The question here is which of 11 films that contain boron has a net spin moment per atom of 0.456 μB, within 0.040 μB. The net spin moment per atom is calculated one candidate at a time with PBEsol in SIESTA 5.4.2. Earlier calculations provide the density of states near the Fermi level for every candidate, as summarised below.

| candidate | crystal structure | film | DOS within 0.2 eV of the Fermi level (states/eV per atom) |
|---|---|---|---|
| FeB(001) | Pnma | 7.9 Å | 0.654 |
| FeCoB2(100) | Pmn2_1 | 4.5 Å | 0.628 |
| Mn2GaB(010) | Pmn2_1 | 12.9 Å | 0.611 |
| Fe3NiB2(110) | Fmm2 | 5.4 Å | 0.719 |
| Ta2FeNiB4(001) | – | 8 Å, Fe at the surface | 0.464 |
| CrB(001) | – | 9 Å, Cr at the surface | 0.735 |
| FeB4(010) | Pnnm | 13.2 Å | 0.220 |
| Fe2MoB4(001) | Immm | 6.3 Å | 0.543 |
| CoNiB(010) | Ima2 | 9.8 Å | 0.957 |
| Fe2B(101) | I4/mcm | 4.8 Å | 0.821 |
| CrB2(10-11) | P6/mmm | 9.6 Å | 0.471 |

For films that contain boron, previous results indicate that the net spin moment per atom is mostly larger where the density of states near the Fermi level is higher. This trend is used to choose candidates.

For Mn2GaB(010), the first crystal calculated, the result is 1.023 μB. Since the value is too high, the next candidate is Ta2FeNiB4(001), with a lower density of states near the Fermi level of 0.464 states/eV per atom. Its result is 0.149 μB. A straight line through the last two results places the target at a density of states near the Fermi level of about 0.516 states/eV per atom. The closest remaining candidate is Fe2MoB4(001) (0.543 states/eV per atom), which gives 0.475 μB. This is the crystal that was looked for, so the search ends here.